**Screening crystals that contain carbon for a wanted value of shear modulus**

The task is to pick from 13 crystals that contain carbon one whose shear modulus is 204.5 GPa, to within 6.0 GPa. I run PBEsol calculations in the unnamed plane-wave code for one candidate after another.

Earlier calculations give the formation energy of each candidate, as listed below.

```
candidate   structure  formation energy (eV/atom)
Ti2VCN2          I4mm                       -1.37
Hf2Nb2C3       I4/mmm                       -0.69
HfTa3C4        P4/mmm                       -0.77
Al2GeC       P6_3/mmc                       -0.05
HfNbCN         I4_1md                       -1.21
Zr2NbCN2         I4mm                       -1.38
TiTa3Al2C2       P3m1                       -0.65
ScTaC2           Imma                       -0.75
VMoC2             R3m                        0.29
TiVMoC2           R3m                       -0.55
TaNb2MoC2        P3m1                       -0.50
Hf4C3O           Cmmm                       -1.47
TiTaNb2C4        P2/m                       -0.75
```

I choose using a trend from earlier results for crystals that contain carbon: where the formation energy is higher, the shear modulus is mostly lower.

First I calculate Hf2Nb2C3: 136.2 GPa. Since that falls short, I pick Ti2VCN2, with the lower formation energy of -1.37 eV/atom. Its result is 206.0 GPa. This crystal meets the requirement, and the search ends.